I want to find the pressure at which CsCl (rock salt) has a density of 4.267 g/cm³, to within 0.040 g/cm³. The runs use PBEsol in ABINIT. The setup allows runs at 0, 1.5, 3 and 6 GPa, with no settings in between or beyond these.

Starting at 0 GPa, the calculation gives 3.412 g/cm³. So far the result is too low. It is known that pressure raises the density. That points to 3 GPa as the next setting, and it gives 3.925 g/cm³. A straight line through the last two runs reaches the target at about 5.0 GPa. The nearest available setting is 6 GPa, which gives 4.270 g/cm³. That is close enough to the target of 4.267 g/cm³, and the search stops after three runs.

Below is the full list of these runs, in the order in which they were run.

```
pressure (GPa)  density (g/cm³)
0                         3.412
3                         3.925
6                         4.270
```